What biaxial strain in the (0001) plane brings the strain normal to the plane of TiO (P-62m) to 0.55 %, within 0.10 %? This was settled by calculations with HSE06, using the unnamed code. Only -1.5, -0.75, +0.75 and +1.5 % are available as settings for these runs.

A value of 1.19 % was obtained from the first run, at -1.5 %. The run so far gave a value that is too high, and a crystal that is stretched in a plane usually gets thinner across it. This points towards +0.75 %, which was run next and gave -0.44 %. A linear estimate from the last two runs puts the target at about -0.62 %, so the nearest setting available, -0.75 %, was used next. It gave 0.57 %. The target of 0.55 % is met within the tolerance, so no further runs were needed.